**Screening crystals of four elements for a specified Debye temperature**

Of 14 crystals of four elements, which reaches a Debye temperature of 443.24 K, within 10.00 K? Calculations with r2SCAN in VASP answer this, one candidate at a time. The table gives the volume per atom of every candidate from earlier calculations.

| candidate | volume per atom (Å³) |
|---|---|
| LaCN2F (Cmcm) | 13.24 |
| InBSbP (R3m) | 21.92 |
| Au2HgSiTe4 (I-42m) | 30.94 |
| Mg3Be2Se4S (I-4m2) | 21.61 |
| ZrHfCN (P4/mmm) | 12.25 |
| TiInFeCo (F-43m) | 13.58 |
| Ba2InOsO6 (Fm-3m) | 14.05 |
| TaAlPb2O6 (P4/mmm) | 12.24 |
| Ba2BiPO6 (Fm-3m) | 13.56 |
| MgHgGe2As4 (I-4) | 24.98 |
| Sc2Al4FeGe2 (I4/mmm) | 16.94 |
| In2CdSnP4 (I-42m) | 25.62 |
| MgSnPbTe3 (P3m1) | 31.28 |
| Ga4Te2Se3S (Cm) | 28.30 |

Within crystals of four elements, earlier results show volume per atom and Debye temperature mostly moving in opposite directions, a larger volume per atom with a lower Debye temperature. This guides the search. Starting with TaAlPb2O6 gives a Debye temperature of 498.54 K. This is too high, so the next candidate has a larger volume per atom: Ba2InOsO6, with 14.05 Å³. It gives 449.97 K. This meets the target within the tolerance, so the search ends here with this crystal.